### InP (zinc blende): adjusting the biaxial strain in the (111) plane to reach a set band gap

Suppose we need InP (zinc blende) with a band gap of 0.46 eV, within 0.01 eV. Which biaxial strain in the (111) plane achieves this? Calculations with PW91 in GPAW will tell. Calculations are available only at the following settings: -1, 0, +1 and +2 %.

A first calculation at 0 % returns 0.42 eV.

One run cannot show whether to increase or decrease the setting, and the value is too low. At -1 % we obtain 0.46 eV. Here the result meets the target within the tolerance, and the search is complete after two runs.